**Choosing the biaxial strain in the (110) plane for a target strain normal to the plane in Cd2SiSnP4 (I-4)**

This section looks for the biaxial strain in the (110) plane that brings the strain normal to the plane of Cd2SiSnP4 (I-4) to −1.44 % within 0.20 %. Each run is an mBEEF calculation in VASP 6.6.1. The settings we are able to run are -2.4, -1.2, +1.2 and +2.4 %, and no others.

We start at +1.2 % and get −0.79 %.

It helps to remember that a crystal that is stretched in a plane usually gets thinner across it. Our value is too high, so +2.4 % is the next setting on the right side, and it gives −1.46 %.

That is close enough to −1.44 %, and the search ends after two runs.

For the record, interpolation between runs gives about +2.36 % for exactly −1.44 %.